## Search for the strain along [11-20] under uniaxial stress that gives HfSe2 (CdI2 type) the wanted density

For HfSe2 (CdI2 type), the strain along [11-20] under uniaxial stress was sought at which the calculated density equals 7.466 g/cm³ within 0.006 g/cm³. All runs used r2SCAN+D3(BJ) in VASP. Runs are restricted to -2.4, -1.6, -0.8 and 0 %.

The first run, at 0 %, gives 7.424 g/cm³. So far the result is too low, and stretching a crystal usually lowers its density. The search therefore moves to -1.6 %, where the value is 7.501 g/cm³. The linear estimate based on the last two runs is about -0.87 %. Running at the nearest available setting, -0.8 %, yields 7.462 g/cm³. The result meets the target of 7.466 g/cm³ within the tolerance, which ends the search.